We want to find the pressure at which CeO2 (fluorite) has a band gap of 2.03 eV, to within 0.01 eV, using LDA calculations in FLEUR. The geometries used here come from an earlier relaxation with PBEsol. Calculations are available only at the following settings: 0, 2, 4 and 6 GPa.

The first run, at 0 GPa, gives 1.97 eV. The opening run was placed at the edge of the range of settings. Its result fell short of the target, which leaves only the settings on one side to explore. Moving to 2 GPa gives 2.00 eV. Following a straight line through the previous two results leads to about 4.0 GPa, so the next run is at 4 GPa. It gives 2.03 eV. That is close enough to the target of 2.03 eV, and the search stops.